### Tuning the in-plane stress of TiSiO4 (Cmmm) through the biaxial strain in the (001) plane

We determine, through calculations with PBE in the unnamed plane-wave code, the biaxial strain in the (001) plane at which the in-plane stress of TiSiO4 (Cmmm) equals -2.1 GPa within 0.4 GPa. Runs were possible at -1, -0.5, +0.5 and +1 % and at no other settings, which limits the question to these points.

Starting at -1 %, the calculation returns -4.3 GPa. The value so far was too low. Because more stretching needs more tensile stress, the next run used -0.5 %, which gave -2.1 GPa. This lies within the tolerance, so the search ends here.